Among 10 crystals that contain copper, the task is to find a crystal whose formation energy is 0.19 eV/atom to within 0.03 eV/atom. The formation energy is calculated with r2SCAN, in VASP, candidate by candidate.

The candidates are listed below with their mean atomic mass, which is already known.

```
candidate	mean atomic mass (u)
AlCu2Ag (F-43m)	65.5
Ni3Cu3Si2 (Pmm2)	52.9
Al5Cu4Au (Cm)	58.6
Ga2CuAgTe3Se (P1)	96.6
Al2CuRh (P4/mmm)	55.1
Cu3PTe4 (I-42m)	91.5
MnCuAgSnSe4 (I-4)	82.6
NbCu3S2O2 (Cmm2)	47.5
Cu3Pb (Pmmn)	99.5
Al3NiCuRu (Amm2)	50.7
```

In crystals that contain copper, as earlier results show, a higher formation energy mostly accompanies a higher mean atomic mass. The search uses this as a guide.

A first calculation, for NbCu3S2O2, gives -0.93 eV/atom.

The last result is too low, so a crystal with a higher mean atomic mass comes next: Cu3Pb, at 99.5 u. It gives 0.17 eV/atom.

That matches the target of 0.19 eV/atom within the tolerance, so this is the crystal looked for, found after two runs.